Which of 14 crystals that contain aluminium has an effective hole mass of 0.337 mₑ, within 0.040 mₑ? I calculate the effective hole mass one candidate at a time with r2SCAN in the unnamed plane-wave code.

Earlier calculations supply the following band gaps for the candidates.

| candidate | band gap (eV) |
|---|---|
| AlGaBN3 (P3m1) | 3.4 |
| ZnAl4As4Se (R3m) | 1.8 |
| ScAlGaBiO6 (R3) | 3.5 |
| YScAl2O6 (Imm2) | 4.4 |
| AlGa2InSbAs3 (Cm) | 0.7 |
| AlIn5AsP5 (P3m1) | 0.9 |
| Al5Ga3As4P4 (Cm) | 0.7 |
| AlAgTe2 (I-42d) | 1.7 |
| AlGa2Sb2As (Imm2) | 1.0 |
| AlGa2Cd3Sb3Te3 (Cm) | 0.6 |
| AlGa3InAs5 (R3m) | 0.5 |
| Al5Sb4As (R3m) | 0.8 |
| Sc2AlGaO6 (P-6m2) | 3.9 |
| Al3InSb3As (R3m) | 0.9 |

Earlier results for crystals that contain aluminium show that those with a larger band gap mostly have a larger effective hole mass. I use this to guide the choice.

My first run is for Al3InSb3As. The effective hole mass is 0.189 mₑ. Too low. I pick AlGa2Sb2As, with a larger band gap of 1.0 eV, and get 0.135 mₑ. AlGa2Sb2As moved the result further from the target, so the band gap alone is not a reliable guide. Since the value falls short, I move to a larger band gap and choose AlAgTe2 (1.7 eV). The result is 0.312 mₑ. It matches the target of 0.337 mₑ, and I stop after three runs.